**Finding the right thickness of a film with (110) faces for a chosen minimum direct gap in CdS (zinc blende)**

We look for the thickness of a film with (110) faces that gives CdS (zinc blende) a minimum direct gap of 1.69 eV, within 0.04 eV. Each run is a PW91 calculation in VASP 6.6.1. These calculations start from structures that were already relaxed with PBE. Runs were possible at a fixed set of settings only. These were 4.2, 8.4, 12.5 and 16.7 Å.

The first run is at 4.2 Å. It gives 2.09 eV. The first run sat at one end of the range of settings, and its value was too high. That leaves only settings on one side. The next run uses 12.5 Å. It gives 1.48 eV. The runs at 4.2 Å and 12.5 Å bracket the target. The next run is at 8.4 Å, between them. The result is 1.67 eV. This is close enough to the target of 1.69 eV. The search stops after three runs.